Searching crystals of four elements for a wanted band gap

We search 8 crystals of four elements for a band gap of 4.30 eV, within 0.10 eV, using HSE06@PBE calculations in GPAW, one candidate after another. The crystal structures were relaxed beforehand with PBE, a different method from the one used for these values.

Each candidate's mean atomic mass is given below. It does not need to be calculated:

| candidate | structure | mean atomic mass (u) |
|---|---|---|
| Li6WSiO8 | Pm | 23.85 |
| K2TaSbO6 | P4/mmm | 47.69 |
| KTa2AgO6 | P4/mmm | 60.49 |
| SrAl2SnO6 | R32 | 35.63 |
| SiGePbN4 | Pm | 51.99 |
| Al2GaSbN2 | P2_1 | 45.58 |
| Ga2InBN4 | Cm | 40.14 |
| YAl2BiO6 | R32 | 44.78 |

Earlier results for crystals of four elements show that those with a higher mean atomic mass mostly have a smaller band gap, and this guides the choice.

We start with Al2GaSbN2. Its band gap comes out as 1.17 eV.

Since the result is too low, we pick a crystal with a lower mean atomic mass, namely Li6WSiO8 (23.85 u), and get 5.26 eV.

Too high. A higher mean atomic mass is needed, so SrAl2SnO6 (35.63 u) is next, giving 2.07 eV.

The search ends here with no crystal found. The results and the guiding rule indicate that reaching the target of 4.30 eV would need a mean atomic mass between 23.85 u and 35.63 u. None of the remaining candidates has a mean atomic mass in that interval. Closest was Li6WSiO8, at 5.26 eV.